# Reaching a target volume per atom for Si4PbC5 (R3m) by varying the share of Si replaced by Ge

We look for the share of Si replaced by Ge that brings the volume per atom of Si4PbC5 (R3m) to 13.1 Å³, with a tolerance of 0.1 Å³. The calculations use PET-OMat-S as implemented in UPET. The calculations are limited to a fixed set of settings, namely 0, 25, 50, 75 and 100 %.

Our first run is at 100 % and gives 13.4 Å³.
With the first run already at an end of the range and its value too high, there was just one direction left to go. Moving that way to 50 % gave 12.7 Å³.
A linear estimate from the last two results puts the target near 79 %. We therefore run at 75 %, the closest available setting, and obtain 13.1 Å³.
This is close enough to the target of 13.1 Å³, within the tolerance, and the search ends after three runs.